Question: what biaxial strain in the (001) plane gives VCoSi (half-Heusler) a density of 5.86 g/cm³, within 0.01 g/cm³? The runs below use LDA as implemented in CP2K 2026.2. The settings I can compute are limited to 0, +1, +2 and +3 %.

At 0 %, the result is 6.09 g/cm³. So far the result is too high. Because stretching a crystal usually lowers its density, the next run used +1 %. It gives 6.02 g/cm³. A straight line through the last two runs reaches the target at about +3.3 %. The nearest available setting is +3 %, which gives 5.87 g/cm³. This result lies within the tolerance of the target, and I stop after three runs.

The table below lists every run described above, in the order I made them.

```
strain (%)  density (g/cm³)
0                      6.09
1                      6.02
3                      5.87
```